Search over biaxial strain in the (001) plane for SiC7 (P-43m). Target mean nearest-neighbour distance: 1.625 Å within 0.001 Å. Each run is a PBE calculation in VASP. Calculations can be done for -1, 0, +1 and +2 % and for no other settings.

The search starts at 0 %, which gives 1.635 Å.

Stretching a crystal usually moves its atoms apart. The value so far is too high. So −1 % is tried next. It gives 1.625 Å. This is close enough. The search is complete after two runs.